### Matching a target effective hole mass within crystals that contain tungsten

We screen 8 crystals that contain tungsten for an effective hole mass of 0.51 mₑ, allowing 0.02 mₑ, with sequential r2SCAN+rVV10 calculations in the unnamed plane-wave code.

The table below gives the band gap of every candidate from earlier calculations.

```
candidate,structure,band gap (eV)
W3MoO8,P-6m2,0.4
LiWBiO6,Imma,1.9
W3MoS8,P-6m2,1.0
MnWO4,P2/c,1.3
WMoO4,P-6m2,0.5
CaWPb2O6,I4/m,2.4
WMoS4,Pmma,1.0
W3MoSe8,P-6m2,1.0
```

The choice follows a trend from earlier results: among crystals that contain tungsten, a larger band gap mostly comes with a larger effective hole mass. The first candidate is WMoS4, whose effective hole mass comes out at 0.72 mₑ. A smaller band gap should lower the result, so we calculate WMoO4, with 0.5 eV, and find 0.50 mₑ. This crystal fulfils the criterion, which concludes the search.